# A crystal with the wanted band gap among crystals that contain aluminium

Task: among 14 crystals that contain aluminium, locate one whose band gap lies within 0.20 eV of 1.63 eV. Each candidate gets its own RPBE+D3 calculation in GPAW 26.7.0. Before these calculations, another method, PBE, relaxes the crystal structures.

Known beforehand for all candidates, the mean atomic mass is:

| candidate | structure | mean atomic mass (u) |
|---|---|---|
| Al2GaSb3 | P3m1 | 81 |
| Al3BN4 | Cm | 18 |
| Al5GaN6 | P31m | 24 |
| Al2GaAsP2 | Imm2 | 43 |
| MgZnAl4O8 | F-43m | 23 |
| Al2O3 | C2/m | 20 |
| Al2GaIn3Cu6O12 | P-31m | 43 |
| AlIn5N6 | P3m1 | 57 |
| AlGa2In2As5 | Cm | 77 |
| Mg2Al2O5 | P-1 | 20 |
| AlGa2In2Sb3As2 | Cm | 91 |
| AlCu | R-3m | 45 |
| AlGa3O6 | Cm | 33 |
| AlGa2AsN2 | I-4m2 | 45 |

The choice follows a trend from earlier results: in crystals that contain aluminium, the mean atomic mass and band gap mostly move in opposite directions, so a higher mean atomic mass points to a smaller band gap.

Starting candidate AlGa3O6. Result: 2.53 eV. Too high. We pick AlCu with a higher mean atomic mass of 45 u and obtain 0.00 eV. We need a higher value and turn to Al2GaAsP2, with a lower mean atomic mass of 43 u. It returns 1.61 eV. This is the crystal we want, and the search ends.